This search identifies, among 12 crystals of space group Cm, a crystal whose minimum direct gap equals 0.95 eV within 0.10 eV, calculating one candidate at a time (SCAN, VASP). Structures were relaxed beforehand with PBEsol. For guidance, the mean atomic mass of each candidate is listed:

| candidate | mean atomic mass (u) |
|---|---|
| AlBiO3 | 56.79 |
| Bi3SbTe5Se | 146.57 |
| YAl2GaO6 | 30.86 |
| Zn2Al3GaO8 | 29.24 |
| AlGa2In2As5 | 77.07 |
| Cd4HgSe5 | 104.51 |
| TaVO5 | 44.56 |
| In2SiGeO7 | 40.21 |
| Al2Ga3Sb4As | 82.51 |
| AlBN2 | 16.45 |
| AlIn3As2P2 | 72.90 |
| Al2BAsN4 | 24.47 |

Among crystals of space group Cm, a higher mean atomic mass has mostly gone with a smaller minimum direct gap in earlier results, and this guides the search.

In2SiGeO7 is tried first, with a minimum direct gap of 3.09 eV.

To lower the result, the next candidate has a higher mean atomic mass: Cd4HgSe5 at 104.51 u, yielding 0.54 eV.

From a straight line through the last two points, the target lies at a mean atomic mass near 94.17 u. We calculate Al2Ga3Sb4As (82.51 u) and obtain 0.74 eV.

A linear estimate places the target near a mean atomic mass of 59.41 u. The closest remaining candidate, AlBiO3 at 56.79 u, yields 2.15 eV.

A straight line through the last two results puts the target at a mean atomic mass of about 78.68 u. Of the remaining candidates, AlGa2In2As5 (77.07 u) comes nearest and gives 0.50 eV.

Linear estimation suggests a mean atomic mass of about 71.54 u. Among those left, AlIn3As2P2 (72.90 u) is closest, with a result of 0.99 eV.

With this result, the crystal matching 0.95 eV is found.